Here the goal is a maximum atomic spin moment of 1.0 μB, to within 0.2 μB, and the candidates are 11 crystals of three elements. Using PBE+U in VASP, we calculate them one at a time.

From previous calculations, the candidates have these values of volume per atom:

| candidate | volume per atom (Å³) |
|---|---|
| Gd3FeCo (C2/m) | 23.8 |
| GdPtGe (Pnma) | 20.2 |
| Eu3Ga2Co6 (Im-3m) | 17.0 |
| EuZn12Co (Fm-3c) | 16.2 |
| V3TlO7 (P2_1/m) | 12.6 |
| Gd2Si2O7 (C2/m) | 13.8 |
| GdMg2Ag9 (P6_3/mmc) | 20.4 |
| Na3FeO3 (P2_1/c) | 14.1 |
| NiAg3F6 (Fm-3m) | 14.5 |
| EuCo2C2 (I4/mcm) | 15.6 |
| EuAu4Pb6 (I-42m) | 29.8 |

Previous results give us a rule of thumb for crystals of three elements. When their volume per atom is larger, their maximum atomic spin moment is mostly larger too, and this guides the choice.

1. First up is Na3FeO3, and its maximum atomic spin moment is 4.1 μB.
2. The result is above the target, so we turn to a crystal with a smaller volume per atom, namely V3TlO7 (12.6 Å³), which gives 1.1 μB.

That matches the target of 1.0 μB, so this crystal is the one the search was after.